Calculations with PBE in GPAW 26.7.0 are used to determine the share of Ti replaced by Zr at which TiO2 (I4_1/amd) reaches a mean nearest-neighbour distance of 1.9493 Å, allowing a deviation of 0.0030 Å. Calculations are available only at 0, 25, 50, 75 and 100 %, so the answer can be given only in terms of these settings.

Starting at 50 %, the first run returns 1.9993 Å. The value lies above the target, but one run alone cannot show which way to go, and a second run at 0 % therefore follows. It gives 1.9498 Å. This lies within the tolerance of the target, and the search therefore ends here.